### The ionisation energy of films that contain nitrogen and the search for a target value

Search over 9 films that contain nitrogen for an ionisation energy of 5.81 eV within 0.10 eV. Method: PBE in VASP 6.6.1, one candidate per run. The geometries come from an earlier relaxation with PBEsol.

The table lists the band gap of every candidate, as known from earlier calculations.

| candidate | crystal structure | film | band gap (eV) |
|---|---|---|---|
| CaScTlN2(11-20) | R3m | 5.1 Å | 1.144 |
| GaAlN2(010) | Pmc2_1 | 5.4 Å | 2.315 |
| Ca2NCl(11-20) | R-3m | 10.9 Å | 1.292 |
| MgSiN2(110) | I-42d | 4.9 Å | 2.005 |
| InN(110) | zinc blende | 7.1 Å | 0.648 |
| In2PN(11-20) | R3m | 7.6 Å | 0.624 |
| Al5Ga3In2N10(11-20) | – | 8 Å, In at the surface | 1.373 |
| BaHfN2(11-20) | R3m | 9.1 Å | 0.421 |
| MgGeN2(010) | Pna2_1 | 6.6 Å | 2.041 |

In earlier results for films that contain nitrogen, band gaps and ionisation energies mostly rise together, a larger band gap going with a higher ionisation energy. This guides the choice.

The first run, for Ca2NCl(11-20), gives 2.95 eV. The result is too low. MgGeN2(010), with the larger band gap of 2.041 eV, follows and gives 5.40 eV. Linear estimate from the last two results: band gap about 2.166 eV. Closest remaining: GaAlN2(010) at 2.315 eV, result 5.79 eV. This is the crystal sought. The search took three runs.